### Setting the biaxial strain in the (0001) plane to reach a target maximum atomic spin moment in CdNiSe2 (R3m)

Using PBE in SIESTA, we searched for the biaxial strain in the (0001) plane at which CdNiSe2 (R3m) has a maximum atomic spin moment of 1.00 μB, within 0.01 μB. Only -0.8, 0, +0.8 and +1.6 % are available as settings for the runs.

The run at -0.8 % gives 0.90 μB. The result of the first run was too low. That run used a setting at the end of the range, so only one side was left to search. With 0 %, the value was 0.93 μB. From a straight line through the last two results, the target lies at about +1.87 %. At +1.6 %, the closest setting, the value is 1.00 μB. The search stops here, since the result matches 1.00 μB within the tolerance.